This search determines which of 13 crystals that contain molybdenum reaches a formation energy of -0.3514 eV/atom within 0.0300 eV/atom. The formation energy is obtained with PET-OMat-S in UPET, for one candidate per run. Table: mean nearest-neighbour distance of each candidate, taken from earlier calculations.

| candidate | structure | mean nearest-neighbour distance (Å) |
|---|---|---|
| WMoC2 | R-3m | 2.1843 |
| AlNi2Cu2IrMo2 | Pmmm | 2.6271 |
| Pd6MoSi6 | P6/mmm | 2.4985 |
| Ta5MoC6 | C2/m | 2.2081 |
| TiMoSe2 | P-3m1 | 2.5849 |
| NiMoSi2 | P2_1 | 2.3850 |
| ZrTiMo2N4 | Pmm2 | 2.1594 |
| HfRuMoN3 | I4mm | 2.0918 |
| MnMo3 | R-3m | 2.6623 |
| Ta3VMoC5 | R3m | 2.1857 |
| Ni2Mo | Immm | 2.5476 |
| Au7Mo | Im-3m | 2.8576 |
| W3Mo2N5 | Cm | 2.1683 |

In earlier results for crystals that contain molybdenum, crystals with a larger mean nearest-neighbour distance mostly also had a higher formation energy, and this is used to direct the search.

The first candidate is MnMo3. Its formation energy is 0.0996 eV/atom. Above target. Selecting a smaller mean nearest-neighbour distance: Ta5MoC6, mean nearest-neighbour distance 2.2081 Å, result -0.5167 eV/atom. Joining the last two results by a straight line gives a mean nearest-neighbour distance of about 2.3299 Å for the target. The closest candidate left is NiMoSi2, at 2.3850 Å, which yields -0.3547 eV/atom. The search is complete: the crystal sought has been identified after three runs.